This section searches 11 crystals of space group P4/mmm for one with a mean nearest-neighbour distance of 2.8236 Å, within 0.0200 Å, calculating one candidate at a time with PET-OMat-S in UPET.

Known values of mean atomic mass for all candidates:

| candidate | mean atomic mass (u) |
|---|---|
| Ta2PC | 101.22 |
| TaRu3Si2 | 90.05 |
| Fe6PdPt | 79.57 |
| TaNbRu2 | 119.00 |
| ZrCdSeO2 | 62.92 |
| PrTiSO2 | 50.57 |
| Mn2AlAu | 83.46 |
| TiCrC2 | 30.97 |
| HgSnTeS | 119.74 |
| MnFeCo5Ni | 58.02 |
| Ba2ScBiO6 | 62.46 |

Guiding the choice is a trend seen in earlier results for crystals of space group P4/mmm: a higher mean atomic mass mostly goes with a larger mean nearest-neighbour distance. The search begins with ZrCdSeO2, which gives 2.3629 Å. With the value below the target, HgSnTeS is tried next for its higher mean atomic mass of 119.74 u. The result is 2.8342 Å. With this crystal found, the search is complete after two runs.